The question is at which biaxial strain in the (100) plane the in-plane stress of RuWO5 (Amm2) reaches 6.953 GPa, within 0.800 GPa. I approached it with PBEsol calculations in the unnamed code. The available settings are limited to -1.5, -0.75, +0.75 and +1.5 %, so the answer has to be taken from among these.

At -1.5 %, the calculation gives -8.873 GPa.

At this point the result is too low. It is known that more stretching needs more tensile stress, so the search moves to +0.75 %. This gives 3.835 GPa.

A straight line through the last two runs reaches the target at about +1.30 %. The nearest available setting is +1.5 %, which gave 7.270 GPa.

The result is within the tolerance, which ends the search after three runs.